Which of 12 crystals of space group R-3m has a band gap of 4.828 eV, within 0.100 eV? We calculate the band gap one candidate at a time with PBE0 in VASP. The geometries used here come from an earlier relaxation with PBEsol.

Here are the candidates together with their known mean atomic mass.

| candidate | mean atomic mass (u) |
|---|---|
| CuScO2 | 35.12 |
| NaBiS2 | 74.02 |
| AgBiO2 | 87.21 |
| CdPb3S4 | 107.78 |
| Cu3AgO2 | 55.08 |
| KIF2 | 51.00 |
| Cs2NaCoF6 | 46.17 |
| Pb2TeSe | 155.24 |
| ScAlN2 | 24.99 |
| TiSi3O8 | 21.68 |
| Ba3Zr2Nb2O12 | 51.17 |
| KCoO2 | 32.51 |

Among crystals of space group R-3m, a higher mean atomic mass has mostly gone with a smaller band gap in earlier results, which helps us decide what to try.

We start with CuScO2, whose band gap comes out as 4.335 eV. With the result below the target, the next choice is TiSi3O8, which has a lower mean atomic mass of 21.68 u. Its result is 5.473 eV. A straight line through the last two results puts the target at a mean atomic mass of about 29.30 u. Of the crystals left, KCoO2 comes nearest, at 32.51 u, and gives 4.766 eV. This crystal is the one we were looking for, and the search stops here.